The pressure at which the longitudinal speed of sound of PtS (P4_2/mmc) reaches 4.54 km/s, within 0.01 km/s, was determined by calculations with PBEsol in VASP 6.6.1. The answer has to be looked for among 0, 2.5, 5, 7.5 and 10 GPa, since runs are possible at these settings only.

The search was started at 0 GPa, where 4.34 km/s was obtained. Since the first run already used an extreme setting and its value came out too low, the search could only continue in one direction. The next run was made at 5 GPa, which gave 4.46 km/s. The last two runs, joined by a straight line, reach the target at about 8.3 GPa. The run at 7.5 GPa, the nearest available setting, gave 4.51 km/s. From a straight line through the last two runs, the target is expected at about 9.0 GPa. The closest available setting is 10 GPa, and it gave 4.55 km/s. With this result the target of 4.54 km/s is reached within the tolerance, and the search was ended after four runs.